**Finding a crystal with a given density among crystals that contain phosphorus**

In this exercise, we search 16 crystals that contain phosphorus for one with a density of 3.366 g/cm³, to within 0.100 g/cm³. Each candidate is calculated separately with CHGNet 0.3.0 in the chgnet package. Before starting, here is the mean atomic mass of every candidate:

```
candidate,structure,mean atomic mass (u)
LiMoP2O8,P2_1/c,24.40
Li2FeCoP2,P-4m2,31.77
ScP,rock salt,37.97
GaP,wurtzite,50.35
NaMnPO4,Pnma,24.70
Zn2P2O7,C2/m,27.70
B5As2P2N,R3m,27.98
ScNiP,half-Heusler,44.87
BaCd2P2,P-3m1,84.82
Na3P,P6_3/mmc,24.99
Fe2PO5,I4_1/amd,27.83
In2AsP,P-4m2,83.88
GaP,zinc blende,50.35
InNi2PO6,R3,35.92
Ga2AsP,P-4m2,61.34
GdP,rock salt,94.11
```

To choose the next candidate, we use a trend seen in earlier results for crystals that contain phosphorus: those with a higher mean atomic mass mostly have a higher density.

For GaP (zinc blende), our first candidate, the calculation gives 4.015 g/cm³.

The result is above the target. We therefore pick a crystal with a lower mean atomic mass, ScP (37.97 u), and get 3.321 g/cm³.

That is close enough to the target of 3.366 g/cm³, so the search ends with this crystal after two runs.